### Finding the biaxial strain in the (0001) plane that gives Hf5SnN8 (R-3m) the wanted band gap

The aim is to find the biaxial strain in the (0001) plane at which Hf5SnN8 (R-3m) has a band gap of 1.24 eV, to within 0.01 eV. Each run uses PBE in VASP. The accessible settings are limited to -3, -2, -1 and 0 %.

A first calculation at 0 % yields 1.48 eV. A value too high at the extreme setting leaves settings on one side only. Of these, −1 % comes next. Its result is 1.41 eV. By a linear estimate from the two most recent runs, the target lies at about −3.4 %. At −3 %, the nearest available setting, the result is 1.24 eV. With the target at 1.24 eV, the result falls within the tolerance. The search therefore stops.

For reference, the runs are tabulated below in the sequence in which they were carried out.

| strain (%) | band gap (eV) |
|---|---|
| 0 | 1.48 |
| −1 | 1.41 |
| −3 | 1.24 |